# Tuning the minimum direct gap of CaTe (rock salt) by changing the biaxial strain in the (111) plane

For CaTe (rock salt), we looked for the biaxial strain in the (111) plane at which the minimum direct gap was 3.42 eV, give or take 0.01 eV. We ran HSE06 in VASP at one setting after another. As a first step, done beforehand, the crystal structures had been relaxed with PBEsol. We restricted ourselves to -3, -2, -1 and 0 %, because no calculations could be carried out at any other setting.

As a starting point we chose 0 %. The result was 3.50 eV. We had started at one end of the range, and the result there was already too high. Because no setting lay further out on that side, the search could only continue in the other direction. The next run used −1 % and returned 3.42 eV. This met the target of 3.42 eV within the tolerance, so we stopped.